We search for the biaxial strain in the (110) plane that sets the density of C (Ia-3) to 3.514 g/cm³ within 0.020 g/cm³. Each run uses r2SCAN in GPAW. Calculations are available only at -2.4, -1.2, 0, +1.2 and +2.4 %.

We begin with 0 %, which gives 3.585 g/cm³. The current result is too high. It is known that stretching a crystal usually lowers its density. This points to +1.2 %, which yields 3.504 g/cm³. It matches 3.514 g/cm³ within the tolerance. The search ends after two runs. Interpolating the runs, we estimate that +1.05 % would give exactly 3.514 g/cm³.